### Finding the pressure that gives GaP (wurtzite) the lattice parameter a we want

Which pressure gives GaP (wurtzite) a lattice parameter a of 3.8055 Å, to within 0.0010 Å? We find out by calculating with PBEsol+D4 in the unnamed code. We can only run calculations at 0, 0.5, 1, 1.5 and 2 GPa, so those are the settings we have to work with.

Running first at 0.5 GPa, we get 3.7986 Å. Right now we are too low. Here the physics helps: pressure usually shortens the lattice parameters. That points us to 0 GPa, which gives 3.8057 Å.

We are within the tolerance now, so we can stop. In total it takes two runs. An interpolation between the runs gives about 0.014 GPa for exactly 3.8055 Å.